We had 14 crystals that contain niobium and wanted one with a formation energy of -0.405 eV/atom, give or take 0.100 eV/atom. Each candidate took its own PBEsol calculation in GPAW, one after the other.

Here is the volume per atom for each candidate, as known from earlier calculations.

```
candidate	volume per atom (Å³)
TaNbC2 (P4/mmm)	10.96
NbGe2 (P6_222)	15.84
TaNb2VO8 (Cmm2)	11.32
NbCo2 (CdI2 type)	12.94
ZrNbIr2 (Amm2)	16.89
HfNb5N6 (P-6m2)	10.54
NbB (Cmcm)	11.19
TiNbSn2O6 (P4/mmm)	12.46
NbMoS4 (Cmmm)	18.80
Li3NbTeS3 (R3m)	28.84
Nb6SnPb (Pm-3)	18.36
NbW4 (C2/m)	15.97
ZrNbSi2O8 (I-4m2)	10.74
HfTiNbN3 (P3m1)	10.43
```

Earlier work on crystals that contain niobium had shown that a larger volume per atom mostly meant a higher formation energy, so we chose accordingly.

The first candidate was HfNb5N6, and its formation energy came out as -1.424 eV/atom. Since the result was below the target, we moved to a larger volume per atom and took NbW4 (15.97 Å³), which gave -0.055 eV/atom. We drew a straight line through the last two points, which hit the target at a volume per atom of about 14.58 Å³. The closest remaining candidate was NbGe2 (15.84 Å³), and it came out at -0.460 eV/atom. That result met the target, and we were done after three runs.